At what pressure is the lattice parameter c of TiTa2NbN4 (R3m) equal to 30.2621 Å, within 0.0100 Å? We settle this with r2SCAN calculations in the unnamed plane-wave code. Only the settings 0, 2, 4, 6 and 8 GPa can actually be computed here.

At 2 GPa, the first result is 30.3618 Å. So far the result is too high. We know that pressure usually shortens the lattice parameters. That points us to 6 GPa, and this run gives 30.2562 Å. That is within the tolerance, so the search ends here after two runs. For exactly 30.2621 Å, interpolation between the runs gives about 5.78 GPa.